Setting the lattice parameter a of Li2S (antifluorite) by varying the share of Li replaced by Na

The task is to find the share of Li replaced by Na at which Li2S (antifluorite) has a lattice parameter a of 6.064 Å, to within 0.060 Å. Each run uses PBEsol in SIESTA 5.4.2. Runs can only be done at 0, 16.7, 50, 83.3 and 100 %. Nothing in between is available.

The search begins at 83.3 %, with a result of 6.416 Å.

Too high so far, and one run alone gives no direction. At 16.7 %, the second run yields 5.880 Å.

A straight line through the two latest runs crosses the target at about 40 %. The run at 50 %, nearest to this, gives 6.187 Å.

The target lies between the results for 16.7 % and 50 %, two neighbouring settings, but neither result is within the tolerance. The closest is 50 %, with 6.187 Å. A straight line between the two results reaches 6.064 Å at about 37 %.